This search goes through 13 crystals that contain potassium, one at a time, until one shows a volume per atom of 32.29 Å³ within 0.80 Å³. Method: PET-MAD-S 1.6 in UPET 0.3.1. Known mean atomic mass of each candidate:

| candidate | mean atomic mass (u) |
|---|---|
| KNbS3 (R3m) | 45.6 |
| K2GaAuCl6 (Fm-3m) | 55.8 |
| K6TaNbSe8 (R3) | 71.3 |
| KInSn (half-Heusler) | 90.9 |
| KLaTiO4 (P4/nmm) | 41.4 |
| KCdCO3F (P-6m2) | 32.9 |
| K2Na2Pb2P3N (Fmm2) | 64.6 |
| KYTe2 (R-3m) | 95.8 |
| KLaTi2O6 (Fm-3m) | 37.0 |
| KLaCd4 (F-43m) | 104.6 |
| K2TaSbO6 (P4/mmm) | 47.7 |
| KNb2BiO6 (P4/mmm) | 53.0 |
| K2PdAs2 (Cmcm) | 66.9 |

For crystals that contain potassium, earlier calculations found a larger volume per atom mostly where the mean atomic mass is higher. The next candidate is picked on that basis. A first calculation for KLaTiO4 gives 14.16 Å³. Since the value is too low, KInSn is tried next for its higher mean atomic mass of 90.9 u. It gives 33.61 Å³. Since the value is too high, K6TaNbSe8 is tried next for its lower mean atomic mass of 71.3 u. It gives 32.59 Å³. That matches the target of 32.29 Å³ within the tolerance. Search done after three runs.